We search 9 crystals that contain vanadium for a volume per atom of 10.3 Å³ within 0.1 Å³, running PBE+U in VASP 6.6.1 for one candidate after another.

The table below lists the known mean atomic mass for every candidate.

| candidate | structure | mean atomic mass (u) |
|---|---|---|
| VAlPbO4 | Cmce | 49.9 |
| V2Cd2FeO8 | Cmce | 39.3 |
| GdV6Si2Ge4 | P6/mmm | 62.3 |
| Ho3V2Bi3O14 | R-3m | 65.8 |
| Ba5VNi2O10 | I4/mmm | 56.4 |
| SrYV2O6 | Pmn2_1 | 37.4 |
| V3ZnO7 | R-3 | 30.0 |
| LiV2ZnO6 | R3 | 27.0 |
| Ca5VNi2O10 | I4/mmm | 29.4 |

Earlier results for crystals that contain vanadium show that those with a higher mean atomic mass mostly have a larger volume per atom. This guides the choice of the next candidate. The first candidate is GdV6Si2Ge4, with a volume per atom of 15.4 Å³. The result is above the target. We move to a lower mean atomic mass and try LiV2ZnO6 (27.0 u), which gives 10.3 Å³. With this result, the sought crystal is found and the search is complete.